**Searching crystals that contain selenium for a target minimum direct gap**

Using r2SCAN in VASP 6.6.1, we calculate the minimum direct gap of 9 crystals that contain selenium one at a time until we find one that reaches 0.82 eV within 0.06 eV.

From earlier calculations we already know the formation energy of each candidate, as listed in the following table.

```
candidate   structure  formation energy (eV/atom)
AlPSe4            I-4                       −0.48
Mg4SnSe3S2       R-3m                       −1.28
AlAu2BSe4         I-4                       −0.27
Cd3SeS2         P-3m1                       −0.68
AlGaAg2Se4        I-4                       −0.64
KTcSe4         I4_1/a                       −0.46
Na3PSe4         I-43m                       −0.91
Cd6Te3Se2S       P3m1                       −0.63
Ge4SnTe4Se        R3m                       −0.11
```

Our choice is guided by earlier results for crystals that contain selenium, in which a higher formation energy mostly went along with a smaller minimum direct gap. The first candidate is AlPSe4, and the calculation gives a minimum direct gap of 2.00 eV. As the last result is too high, we pick Ge4SnTe4Se, whose formation energy of −0.11 eV/atom is higher, and find 0.79 eV. This crystal thus meets the target of 0.82 eV within the tolerance, and the search is complete after two runs.